### Finding the biaxial strain in the (0001) plane that gives Zr2Hf2TiN5 (R-3m) a chosen in-plane stress

The aim is to find the biaxial strain in the (0001) plane at which Zr2Hf2TiN5 (R-3m) has an in-plane stress of -5.273 GPa, within 0.500 GPa. The runs were made with PBEsol in VASP. For this question the available settings are -1, -0.5, +0.5 and +1 %. No other values can be computed.

A first run is made at +1 %. It gives 4.665 GPa. Here the value is too high, and more stretching needs more tensile stress. This points to -0.5 % as the next setting, which yields -2.506 GPa. A straight line through the last two runs reaches the target at about -1.08 %. The nearest available setting is -1 %, which gives -5.095 GPa. Since this falls within the tolerance, the search is complete after three runs.